Finding a wanted band gap among crystals of space group C2/m

In this section I look among 9 crystals of space group C2/m for one whose band gap is 4.52 eV, to within 0.20 eV. Each candidate was calculated in turn with PBE+D3, using Quantum ESPRESSO 7.5. The crystal structures used here had previously been relaxed with PBEsol. The table below gives the mean atomic mass of every candidate, which was known before the search began.

| candidate | mean atomic mass (u) |
|---|---|
| CdCuS2 | 60.0 |
| ZnCuS2 | 48.3 |
| Au3SnBi2 | 187.9 |
| BaCO3 | 39.5 |
| Al2O3 | 20.4 |
| In2Au3Sn | 156.5 |
| ZnSnO3 | 46.4 |
| Li5SbO5 | 21.5 |
| In2O3 | 55.5 |

In earlier results for crystals of space group C2/m, the mean atomic mass and the band gap have mostly moved in opposite directions, a higher mean atomic mass going with a smaller band gap. I follow this trend in picking the next candidate.

The first candidate is CdCuS2, with a band gap of 0.00 eV. The result is below the target. Moving to a lower mean atomic mass, I took Li5SbO5, at 21.5 u, which gives 3.18 eV. Since the value falls short of the target, the next candidate should have a lower mean atomic mass. I chose Al2O3 (20.4 u) and obtained 4.66 eV. This is the crystal I was looking for, so the search ends here, after three runs.